The task was to find, among 12 films that contain silicon, one whose ionisation energy was 2.77 eV within 0.10 eV. Candidates were calculated one at a time with HSE06 in VASP. The geometries used here came from an earlier relaxation with PBEsol.

Each candidate's band gap, taken from earlier calculations, is given in the table.

| candidate | crystal structure | film | band gap (eV) |
|---|---|---|---|
| SiSnSO3(010) | – | 9 Å, S at the surface | 2.178 |
| LaTaSi2O8(100) | I-4m2 | 6.9 Å | 4.733 |
| Si2N2O(010) | Cmc2_1 | 5.5 Å | 4.049 |
| ThSiO4(110) | – | 13 Å, O at the surface | 5.923 |
| SiGe2F(001) | – | 10 Å, H-capped, F at the surface | 1.399 |
| Mg5Si5Sb2As8(11-20) | – | 10 Å, Sb at the surface | 0.824 |
| SiGe(110) | zinc blende | 3.9 Å, H-capped | 2.916 |
| SiGeO4(110) | I4_1md | 4.3 Å | 5.014 |
| Mg5Si5As8P2(11-20) | – | 10 Å, P at the surface | 1.047 |
| CaMgSi(001) | Pnma | 4.1 Å | 0.759 |
| Si3F(111) | – | 9 Å, H-capped, F at the surface | 1.583 |
| Si3GeSn2(100) | Imm2 | 4.1 Å, H-capped | 2.181 |

In earlier results for films that contain silicon, the ionisation energy was mostly higher when the band gap was larger. The candidates were chosen with this in mind.

For the first candidate, Si2N2O(010), the ionisation energy came out as 7.26 eV. Since the result was too high, we chose CaMgSi(001), with a smaller band gap of 0.759 eV. It gave 2.79 eV. This crystal was the one sought, which ended the search.